Which of these 8 films that contain phosphorus has an electron affinity of 4.8 eV, within 0.1 eV? We calculate the electron affinity with HSE03 in VASP, one candidate at a time. Keep in mind that the structures were not relaxed with the same method: the relaxation was done with r2SCAN. Before starting, it helps to look at what is already known. The band gap of each candidate has been calculated before and is given below.

```json
[
  {"candidate": "Al3GaInP5(11-20)", "crystal structure": "R3m", "film": "3.9 Å", "band gap (eV)": 2.69},
  {"candidate": "AlSiP3(001)", "crystal structure": "Pnma", "film": "9.1 Å", "band gap (eV)": 0.62},
  {"candidate": "Ga5Sb2As2P(11-20)", "crystal structure": "R3m", "film": "8.2 Å", "band gap (eV)": 1.33},
  {"candidate": "AlP(110)", "crystal structure": "zinc blende", "film": "17.4 Å", "band gap (eV)": 1.70},
  {"candidate": "AlGaPN(11-20)", "crystal structure": "P3m1", "film": "7.0 Å", "band gap (eV)": 1.88},
  {"candidate": "In5Sb3P2(100)", "crystal structure": "Imm2", "film": "6.6 Å", "band gap (eV)": 0.77},
  {"candidate": "Cd2PCl(11-20)", "crystal structure": "P3m1", "film": "6.4 Å", "band gap (eV)": 1.72},
  {"candidate": "AlGaIn3P5(11-20)", "crystal structure": "R3m", "film": "4.0 Å", "band gap (eV)": 2.47}
]
```

Earlier results for films that contain phosphorus suggest a trend: a larger band gap usually comes with a smaller electron affinity. The choice of candidates follows this trend. The search starts at Al3GaInP5(11-20), and the electron affinity we obtain is 3.5 eV. To bring the result up, we pick a crystal with a smaller band gap, namely AlSiP3(001) at 0.62 eV. The calculation gives 4.8 eV. This crystal is the one we were looking for, since its result lies within the tolerance of the target.